## Finding a crystal with a given mean nearest-neighbour distance among crystals that contain hafnium

Using PBEsol in GPAW 26.7.0, we look through 11 crystals that contain hafnium one by one for a mean nearest-neighbour distance of 2.145 Å, within 0.020 Å.

The following table lists the candidates together with their mean atomic mass, known beforehand.

| candidate | mean atomic mass (u) |
|---|---|
| HfNbCN (P-6m2) | 74.4 |
| HfTiSi2 (P2_1/c) | 70.6 |
| Hf4Sn3 (P6/mmm) | 152.9 |
| HfSi5Ge5C (Cm) | 57.8 |
| ZrHf2C2N (P-3m1) | 81.0 |
| Hf2Te2H3F (Fmmm) | 79.3 |
| NaCaHfNbO6 (F-43m) | 43.0 |
| HfTaNi6 (P-6m2) | 88.9 |
| ZrHfSi2O8 (P2) | 37.8 |
| ZrHfO4 (P2_1/m) | 55.6 |
| HfC (P6_3/mmc) | 95.3 |

The choice is guided by earlier results for crystals that contain hafnium, in which candidates with a higher mean atomic mass mostly have a larger mean nearest-neighbour distance.

Starting with HfSi5Ge5C, the result is 2.249 Å. Too high, then, so we look for a lower mean atomic mass and pick NaCaHfNbO6 (43.0 u). The result is 2.146 Å. This is the crystal in question, found after two runs.